Calculations with r2SCAN+D3(BJ) in VASP are used to find the biaxial strain in the (100) plane at which the mean nearest-neighbour distance of AlGaB2N4 (Cm) matches 1.6373 Å, with a tolerance of 0.0010 Å. Runs were possible at -3, -2, -1 and 0 % only, and the discussion below is confined to these settings.

Beginning at −2 %, the first run returns 1.6478 Å. At −3 %, the calculation gives 1.6371 Å. This setting was selected because the preceding value was too high and because stretching a crystal usually moves its atoms apart.

With this result, the target of 1.6373 Å is met within the tolerance, and the search concludes after two runs. Interpolation between the calculated points indicates that exactly 1.6373 Å would correspond to a setting of about −2.98 %.